The aim was a density of 3.187 g/cm³ for Al3BN4 (P-43m), to within 0.006 g/cm³, by adjusting the biaxial strain in the (001) plane. The calculations used PET-OMat-S in UPET 0.3.1. No settings other than 0, +1.2, +2.4 and +3.6 % can be used for the runs.

At +1.2 %, the calculation gives 3.221 g/cm³. At this point the result is too high. It is known that stretching a crystal usually lowers its density, so the search moves to +3.6 %. This gives 3.153 g/cm³. A straight line through the last two runs reaches the target at about +2.4 %. The nearest available setting is +2.4 %, which gave 3.184 g/cm³. At +2.4 %, the result of 3.184 g/cm³ meets the target of 3.187 g/cm³. This took three runs.